# On finding a specified longitudinal speed of sound among crystals of space group P-3m1

The target is a longitudinal speed of sound of 3.09 km/s, with a tolerance of 0.20 km/s, and the candidates are 14 crystals of space group P-3m1. Their longitudinal speed of sound is calculated individually with PBE in VASP. Values of the mean nearest-neighbour distance are available for every candidate from prior calculations. They are given in the table.

| candidate | mean nearest-neighbour distance (Å) |
|---|---|
| YGa2N3 | 2.228 |
| Cd2SnSe3 | 2.906 |
| MgHg2N2 | 2.323 |
| SiGe | 2.411 |
| ScGaCu2O4 | 1.911 |
| Sc2InN3 | 2.273 |
| Ti2MoN3 | 2.126 |
| BaMg2Bi2 | 3.105 |
| Al3NiCu2 | 2.532 |
| YScInN3 | 2.339 |
| BaCd2P2 | 2.807 |
| YSc2F9 | 2.047 |
| K2BaS2 | 3.120 |
| Mg2PbSe3 | 2.827 |

The selection relies on a trend found earlier for crystals of space group P-3m1: a larger mean nearest-neighbour distance mostly accompanies a lower longitudinal speed of sound.

For SiGe, the first candidate, the calculation gives 6.18 km/s. Too high a result calls for a larger mean nearest-neighbour distance. The candidate BaMg2Bi2, at 3.105 Å, gives 3.22 km/s. The crystal thus meets the target of 3.09 km/s, and no further candidate is examined.